Finding the pressure at which In5SbP2N2 (R3m) reaches a given mean nearest-neighbour distance

At what pressure does the mean nearest-neighbour distance of In5SbP2N2 (R3m) reach 2.327 Å, to within 0.002 Å? We answer this with calculations using SevenNet-l3i5+D3(BJ) in SevenNet 0.13.0. Runs are available only at 0, 1, 2, 3 and 4 GPa, and no intermediate settings may be used.

Our first run is made at 1 GPa, and it gives 2.342 Å. So far the value is too high. Since pressure usually brings the atoms closer together, the next setting should lie on the side that corrects this, and we therefore try 2 GPa, which gives 2.334 Å. Drawing a straight line through the last two results, we expect the target near 2.9 GPa. We therefore run at 3 GPa, the closest setting available, and obtain 2.327 Å. Since this is close enough to the target of 2.327 Å, no further runs are needed.